## Which pressure sets the entropy at 298 K of RuSe2 (Pa-3) to a given value

The aim is the pressure at which RuSe2 (Pa-3) has an entropy at 298 K of 25.64 J/(K·mol of atoms) (tolerance 0.06 J/(K·mol of atoms)). Runs were done with PBEsol in VASP 6.6.1. There are no runs outside 0, 1.5, 3, 4.5 and 6 GPa, so intermediate settings cannot be checked.

First run, at 0 GPa: 26.79 J/(K·mol of atoms). Result of the first run is too high, and it was taken at the outermost setting. The search therefore continues on the only side left, with 3 GPa, giving 26.18 J/(K·mol of atoms). A straight line through the last two runs hits the target at about 5.7 GPa. The nearest available setting is 6 GPa, which gives 25.63 J/(K·mol of atoms). That is within the tolerance of the target, so the search stops here after three runs.